Al2SbAs (R3m): setting the lattice parameter c by share of Sb replaced by Si

At which share of Sb replaced by Si does the lattice parameter c of Al2SbAs (R3m) reach 20.434 Å, within 0.010 Å? Calculations with LDA in CP2K 2026.2 answer this. At settings other than 0, 6.25, 12.5 and 25 %, no runs can be done.

A first calculation at 12.5 % returns 20.397 Å.

Since the value is too low and a single run cannot tell the direction, 6.25 % is tried next, giving 20.382 Å.

Drawing a straight line through the last two points puts the target near 27.9 %, so 25 % comes next and gives 20.464 Å.

Outcome: no setting qualifies. The target, 20.434 Å, sits between the results for the adjacent settings 12.5 % and 25 %, and both miss the tolerance. Best is 25 %, at 20.464 Å. A linear estimate places the target near 19.4 %.